The aim was to find which of 11 crystals of space group P31m had an estimated Vickers hardness of 6.8 GPa, within 0.7 GPa. The estimated Vickers hardness was calculated with PET-OMAD-S in UPET for one candidate at a time.

Values of the bulk modulus for each candidate were available from earlier calculations and are listed in the following table.

| candidate | bulk modulus (GPa) |
|---|---|
| In6Sb3As2P | 46.9 |
| In6Sb3AsP2 | 48.5 |
| GaIn5P6 | 66.1 |
| AlB5N6 | 328.9 |
| Al5BN6 | 216.1 |
| AlGa2In3P6 | 70.6 |
| AlGa3In2Sb6 | 45.0 |
| SiGe6Sn5 | 52.3 |
| AlGa2In3As6 | 59.3 |
| GaIn5As6 | 54.2 |
| GaIn5N6 | 136.9 |

Earlier results for crystals of space group P31m showed that those with a higher bulk modulus mostly had a higher estimated Vickers hardness, and this guided the choice of candidates.

For SiGe6Sn5, the first candidate, the calculated estimated Vickers hardness was 4.0 GPa. As the value fell short of the target, the next candidate was AlGa2In3P6, whose bulk modulus was higher at 70.6 GPa. The result was 5.2 GPa. The value lay below the target, so the search moved to a higher bulk modulus. For GaIn5N6, with 136.9 GPa, the calculation gave 8.7 GPa. After three runs, the search was closed without a result. The rule that guided it, applied to the values already obtained, called for a bulk modulus between 70.6 GPa and 136.9 GPa. No candidate that remained untried fell within these bounds, and the nearest value found was 5.2 GPa, for AlGa2In3P6.